At which thickness of a film with (100) faces does the electron affinity of Cs2SnCl6 (Fm-3m) reach 4.308 eV, within 0.030 eV? Calculations with PBE in GPAW answer this. Runs are possible only at 3.8, 7.6, 11.4 and 15.2 Å.

Start at 15.2 Å. The result is 4.524 eV. The first value was too high, and it came from an end setting. Only one direction is open. The next run uses 7.6 Å and gives 4.299 eV. The result is close enough to 4.308 eV. The search ends after two runs.